The question was at which strain along [110] under uniaxial stress the transverse strain of ZrCu (CsCl type) reaches 0.300 %, within 0.030 %. I answered it with EAM calculations in LAMMPS. Runs are possible at -1, -0.5, +0.5 and +1 % and at no setting in between.

Starting at +0.5 %, the calculation gave -0.135 %. With the current value too low, and given that a crystal that is stretched in one direction usually shrinks across it, the sensible next step was -1 %. It produced 0.282 %. Since that falls inside the tolerance, no further runs were needed. In total it took two runs.